My aim in this section is to find the share of Ge replaced by C at which Si3Ge4Sn (Cm) attains a lattice parameter a of 14.7367 Å, to within 0.0300 Å. The calculations were done with PBE, using VASP 6.6.1. Calculations are available only at the following settings: 0, 6.25, 12.5 and 25 %.

The run at 25 %, with which I began, gives 14.4137 Å. I began at one end of the range of settings, and the result there was too low. All remaining candidates lie on the opposite side, so the second run uses 6.25 %. It gives 14.8794 Å. Drawing a straight line through the two most recent points, I expect the target at about 12.0 %. The nearest setting I can use is 12.5 %, giving 14.7158 Å. This meets the target of 14.7367 Å within the tolerance, which concludes the search.

The following table gathers the runs described above in the order in which they were made.

| share replaced (%) | a (Å) |
|---|---|
| 25 | 14.4137 |
| 6.25 | 14.8794 |
| 12.5 | 14.7158 |